Adjustment of biaxial strain in the (010) plane to set the maximum atomic spin moment of FeB (Pnma)

Target: a maximum atomic spin moment of 1.14 μB for FeB (Pnma), to within 0.01 μB. Variable: biaxial strain in the (010) plane. Calculations: PBEsol, VASP. Calculations are available only at -2, -1, 0, +1 and +2 %.

Run 1: +2 %, result 1.22 μB. Run 1 was placed at a boundary setting and returned a value above the target. All remaining candidates lie on one side of it. The next run, at +1 %, returned 1.19 μB. A straight line through the last two runs reaches the target at about -0.7 %. The nearest available setting is -1 %, which gives 1.14 μB. The deviation from the target 1.14 μB is within the tolerance, so the search stops here.